### Finding the biaxial strain in the (0001) plane that gives WS2 (R3m) the band gap I want

Which biaxial strain in the (0001) plane brings the band gap of WS2 (R3m) to 0.96 eV, within 0.02 eV, can be answered with PBEsol calculations in PySCF 2.15.1, and that is what was done here. The crystal structures were relaxed beforehand with rev-vdW-DF2. Only -2.4, -1.2, 0, +1.2 and +2.4 % are available as settings for the runs.

At 0 %, the first result is 1.00 eV. That is too high, and since a single run does not show which way to go, a second run was made at -1.2 %, giving 1.04 eV. Following a linear estimate based on the last two runs, the target lies near +1.2 %. The nearest available choice, +1.2 %, gives 0.96 eV. This is close enough to the target of 0.96 eV, and the search ends after three runs.